## Adjusting share of Th replaced by La to reach a target formation energy in ThCdIr (P-62m)

Calculations with PBEsol in the unnamed code are used to find at which share of Th replaced by La the formation energy of ThCdIr (P-62m) equals −0.4736 eV/atom, within 0.0050 eV/atom. Calculations are available only at 0, 33.3, 66.7 and 100 %.

Starting at 33.3 %, the result is −0.5498 eV/atom. As the value falls short of the target and the direction is not yet known, the next run is at 0 %. It gives −0.5715 eV/atom.

The direction was wrong, so the search turns around to 66.7 %. It gives −0.5200 eV/atom. The last step helped but fell short, so 100 %, further on, comes next. It yields −0.4755 eV/atom. The result is within the tolerance, and with that the search is complete after four runs.